This section searches 14 yttrium-doped crystals for a change in volume per atom of 1.18 % within 0.20 %, calculating one candidate after another with r2SCAN in the unnamed plane-wave code. Earlier calculations give the following values of distance to the site's neighbours for the candidates.

```json
[
  {"candidate": "La5Sb3", "crystal structure": "P6_3/mcm", "defect": "Y-doped, cell of 32 atoms", "mean distance to neighbours (Å)": 3.3442},
  {"candidate": "ZrHfC2", "crystal structure": "R-3m", "defect": "Y-doped, +1% biaxial strain in the (0001) plane, cell of 32 atoms", "mean distance to neighbours (Å)": 2.4309},
  {"candidate": "TiO2", "crystal structure": "I4_1/amd", "defect": "Y-doped, cell of 54 atoms", "mean distance to neighbours (Å)": 2.1740},
  {"candidate": "Sc4C3", "crystal structure": "I-43d", "defect": "Y-doped, cell of 56 atoms", "mean distance to neighbours (Å)": 2.3825},
  {"candidate": "ZrHf3O8", "crystal structure": "Amm2", "defect": "Y-doped, cell of 24 atoms", "mean distance to neighbours (Å)": 2.2795},
  {"candidate": "NbN", "crystal structure": "WC type", "defect": "Y-doped, cell of 36 atoms", "mean distance to neighbours (Å)": 2.3336},
  {"candidate": "La2Ti2O7", "crystal structure": "Cmc2_1", "defect": "Y-doped, cell of 44 atoms", "mean distance to neighbours (Å)": 2.6890},
  {"candidate": "LiZrAlPd", "crystal structure": "F-43m", "defect": "Y-doped, cell of 32 atoms", "mean distance to neighbours (Å)": 2.8148},
  {"candidate": "BaCaW2O8", "crystal structure": "I-4", "defect": "Y-doped, cell of 48 atoms", "mean distance to neighbours (Å)": 2.4343},
  {"candidate": "InSb", "crystal structure": "zinc blende", "defect": "Y-doped, cell of 32 atoms", "mean distance to neighbours (Å)": 2.9758},
  {"candidate": "WO3", "crystal structure": "P4/nmm", "defect": "Y-doped, cell of 32 atoms", "mean distance to neighbours (Å)": 2.1591},
  {"candidate": "Bi2SeO2", "crystal structure": "I4/mmm", "defect": "Y-doped, cell of 25 atoms", "mean distance to neighbours (Å)": 2.2899},
  {"candidate": "CeCo2Si2", "crystal structure": "I4/mmm", "defect": "Y-doped, cell of 25 atoms", "mean distance to neighbours (Å)": 3.0779},
  {"candidate": "BaMg2Zn2Si3", "crystal structure": "P-4m2", "defect": "Y-doped, cell of 32 atoms", "mean distance to neighbours (Å)": 3.3517}
]
```

The choice is guided by earlier results for yttrium-doped crystals, in which a larger distance to the site's neighbours was mostly accompanied by a smaller change in volume per atom.

1. The first candidate is Y-doped WO3, with a change in volume per atom of 5.91 %.
2. Too high. Next: Y-doped CeCo2Si2, with a larger distance to the site's neighbours (3.0779 Å). Result: -0.70 %.
3. A straight line through the last two results puts the target at a distance to the site's neighbours of about 2.8166 Å. Of the crystals left, Y-doped LiZrAlPd comes nearest, with 2.8148 Å, and gives 1.64 %.
4. From a straight line through the two latest results, the distance to the site's neighbours sought is about 2.8665 Å, so Y-doped InSb, whose distance to the site's neighbours of 2.9758 Å is nearest among those remaining, is calculated next. It gives 1.13 %.

This crystal is the one sought, and the search ends after four runs.